## On the share of Si replaced by Ga required for a given lattice parameter c of LaRu3Si2 (P6/mmm)

This section seeks the share of Si replaced by Ga that brings the lattice parameter c of LaRu3Si2 (P6/mmm) to 3.5997 Å within 0.0020 Å, using a series of SevenNet-l3i5 calculations in SevenNet. The set of settings at which calculations were possible is limited to 0, 8.33, 16.67 and 25 %.

A first run is made at 0 %, giving 3.5635 Å. A value that is too low at an extreme setting leaves only one direction open. Accordingly, 16.67 % was examined next, and it gave 3.5783 Å. The last step moved the value in the right direction but not far enough, so the next calculation goes further, to 25 %. It gives 3.6010 Å. The target is thus reached within the tolerance, and the search ends here. An interpolation between the runs places the exact value of 3.5997 Å at approximately 24.52 %.